At which biaxial strain in the (001) plane does the strain normal to the plane of Zn3CdTe2Se2 (Pm) reach 1.922 %, within 0.200 %? Calculations with r2SCAN in VASP are used to find out. The accessible settings are limited to -2.4, -1.2, +1.2 and +2.4 %.

The search begins at +1.2 %, which gives -0.840 %. So far the result is too low. It is known that a crystal that is stretched in a plane usually gets thinner across it. The search therefore moves to -2.4 %, which gives 1.982 %. This meets the tolerance. The search is complete. By interpolation between the runs, the value of exactly 1.922 % falls at about -2.32 %.